The aim is to find the pressure at which CoNi2WO6 (R3) has a change in volume per atom of -4.61 %, within 0.20 %. The runs use PBE in GPAW. Runs can be made at 2, 4, 6 and 8 GPa only.

The first run, at 6 GPa, gives -3.48 %. This exceeds the target. A second run is needed to find the direction. At 4 GPa, the value is -2.41 %. The last two runs define a straight line. It meets the target at about 8.1 GPa. The next run is at 8 GPa, the nearest setting. The result is -4.47 %. This is within the tolerance, and the search ended.